### Finding a suitable ionisation energy among single layers

Among 12 single layers, we search for one whose ionisation energy equals 6.01 eV to within 0.10 eV. Each candidate is calculated in turn with LDA in CP2K 2026.2. Each candidate's band gap is known from earlier calculations. These values are shown below.

| candidate | band gap (eV) |
|---|---|
| MoO3 | 1.20 |
| PbS | 1.47 |
| Bi3SbTe4Se2 | 0.75 |
| Sb4Se5S | 0.82 |
| SbAsTe2Se | 0.34 |
| SiC | 2.54 |
| InSbTe2Se | 0.48 |
| SnBi2Te4 | 0.73 |
| AlB3N4 | 4.45 |
| Al2GaSe2S | 2.11 |
| BiSbCl6 | 2.72 |
| Si2CO2 | 2.75 |

Among single layers, a larger band gap has mostly gone together with a higher ionisation energy in earlier results, and the search makes use of this. We begin with SnBi2Te4, for which the calculation gives 5.20 eV. Since the value is too low, we move to a crystal with a larger band gap, namely PbS at 1.47 eV. Its result is 4.62 eV. Contrary to the expected tendency, PbS lies further from the target. The band gap alone does not decide the outcome, and we continue. Being below the target, this result leads us to Si2CO2, which has a larger band gap of 2.75 eV. The calculation returns 7.62 eV. From a linear estimate based on the last two results, the target should lie at a band gap near 2.06 eV. The nearest remaining candidate, Al2GaSe2S at 2.11 eV, gives 6.00 eV. That crystal meets the target within the tolerance, so the search concludes here, having taken four runs.